Search among crystals of four elements for a crystal with a given mean nearest-neighbour distance

Aim: a crystal among 11 crystals of four elements with a mean nearest-neighbour distance of 2.1390 Å, within 0.0300 Å. Method: r2SCAN in the unnamed code, one candidate at a time.

The mean atomic mass is already known for each candidate:

```
candidate	mean atomic mass (u)
Ti12TlSnPb2 (P-6m2)	82.0
Li2CuW2O8 (P-1)	44.1
LaZnSbS (P4/nmm)	89.5
Ga2Ag2TeSe3 (C2)	90.0
MgGePN (P3m1)	35.5
LuYP4C4 (P4/m)	43.6
CdAg2GeTe4 (I-42m)	113.9
ScPb2BiO6 (Amm2)	76.4
Cs2InCuCl6 (Fm-3m)	65.7
TaCuRhRu (P4mm)	112.1
Ba3HfTi2O9 (P4mm)	55.3
```

Guide for the search: among crystals of four elements, earlier results show that a higher mean atomic mass mostly comes with a larger mean nearest-neighbour distance.

1. I begin with Ga2Ag2TeSe3 and obtain a mean nearest-neighbour distance of 2.5076 Å.
2. The last value is too high. I continue with Cs2InCuCl6, whose mean atomic mass of 65.7 u is lower, and get 2.7609 Å.
3. For Cs2InCuCl6, the value went the wrong way, contrary to the rule of thumb, so the mean atomic mass does not decide everything. I go on. Since the result exceeds the target, I choose MgGePN, with a lower mean atomic mass of 35.5 u. It yields 2.0159 Å.
4. I estimate with a straight line through the last two results that the target lies at a mean atomic mass of about 40.5 u. The nearest remaining candidate, LuYP4C4 (43.6 u), gives 1.9179 Å.
5. The result for LuYP4C4 went against the expected direction, so the mean atomic mass is not all that matters. I carry on with the search. Since the result falls short of the target, I choose Ba3HfTi2O9, with a higher mean atomic mass of 55.3 u. It yields 2.1570 Å.

This is the crystal sought. The search is complete.